### Tuning the band gap of Li2S (antifluorite) through the strain along [111] under uniaxial stress

Here is our question. At which strain along [111] under uniaxial stress does the band gap of Li2S (antifluorite) reach 3.65 eV, within 0.01 eV? We answer it with PBE calculations in PySCF 2.15.1. Keep in mind how the structures were prepared. They were relaxed earlier with PBEsol. Only the following settings can be chosen for a run: -3, -2, -1 and 0 %.

The first run is at 0 %. It gives 3.74 eV. The first run sat at one end of the range of settings, and its result came out too high. That leaves settings on one side only. The next run, at −2 %, gives 3.65 eV. This is within the tolerance. So the search stops here.